The question here is which biaxial strain in the (10-10) plane sets the volume per atom of AlGaO3 (R32) to 9.038 Å³, within 0.020 Å³, and we answer it with PBE calculations in CP2K 2026.2. Only the settings -3.6, -2.4, -1.2 and 0 % are open to calculation.

We start at 0 % and obtain 9.460 Å³.

The value so far is too high. Since stretching a crystal usually gives it more volume, the next run moves to -1.2 %, which gives 9.314 Å³.

A straight line through the two latest results crosses the target near -3.5 %. We therefore calculate at -3.6 %, the nearest setting, and get 9.039 Å³.

This is close enough to the target of 9.038 Å³, which ends the search after three runs.